The pressure at which Al2O3 (R-3c) attains a prescribed minimum optical phonon frequency

The minimum optical phonon frequency of Al2O3 (R-3c) is to be brought to 303.81 cm⁻¹, within 0.60 cm⁻¹, by choosing the pressure. Calculations use PBEsol in GPAW 26.7.0. Only the settings 0, 2, 4 and 6 GPa are available for calculation.

A first calculation at 0 GPa gives 299.36 cm⁻¹. A value that is too low at the end of the range leaves only one direction open. This was the case for the first run. The next run used 2 GPa. The calculation gave 303.61 cm⁻¹. The target is met within the tolerance. The search ends with this run.